## Ni3PtGe4 (Cmmm): the pressure required for a given volume per atom

The question was at which pressure the volume per atom of Ni3PtGe4 (Cmmm) reaches 12.91 Å³, within 0.02 Å³. It was answered by calculations with PBEsol in VASP 6.6.1. No runs can be made at settings other than 0, 2, 4 and 6 GPa.

First, a run at 0 GPa was made, giving 13.36 Å³. Because the result so far was too high and pressure lowers the volume per atom, 4 GPa was chosen next. It gave 13.04 Å³.

A straight line through the last two runs reaches the target at about 5.6 GPa. The nearest available setting, 6 GPa, was run next and gave 12.90 Å³. This lies within the tolerance, and the search was stopped after three runs.